**Finding a target ionisation energy among films with (001) faces**

This search goes through 11 films with (001) faces until one reaches an ionisation energy of 6.99 eV within 0.10 eV. Calculations use LDA in CP2K 2026.2, one candidate at a time.

Earlier calculations give the following values of mean nearest-neighbour distance for the candidates.

| candidate | crystal structure | film | mean nearest-neighbour distance (Å) |
|---|---|---|---|
| SnSO(001) | P2_13 | 8.6 Å | 2.11 |
| AlGaO3(001) | C2/m | 11.1 Å | 1.77 |
| GeO2(001) | rutile | 4.3 Å | 1.76 |
| ZnBi(001) | Pbca | 8.3 Å | 2.58 |
| ZrTiO4(001) | P2/c | 10.3 Å | 1.92 |
| Zr3Si3Se4O8(001) | – | 8 Å, Se at the surface | 1.86 |
| Sc2InN3(001) | Immm | 9.6 Å | 2.12 |
| Ti3SeO5(001) | – | 14 Å, Se at the surface | 1.88 |
| CaMoO4(001) | I4_1/a | 11.3 Å | 1.87 |
| AlN(001) | – | 10 Å, Al at the surface | 1.98 |
| CdBiS2Cl(001) | Pnma | 6.3 Å | 2.59 |

Earlier results for films with (001) faces show that those with a larger mean nearest-neighbour distance mostly have a lower ionisation energy. This guides the choice of the next candidate.

We start with SnSO(001). Its ionisation energy comes out as 6.13 eV.

The value falls short. Ti3SeO5(001), with a smaller mean nearest-neighbour distance of 1.88 Å, is tried next and gives 6.65 eV.

The result is below the target. We move to a smaller mean nearest-neighbour distance and try AlGaO3(001) (1.77 Å), which gives 7.01 eV.

It is the crystal that was looked for, found after three runs.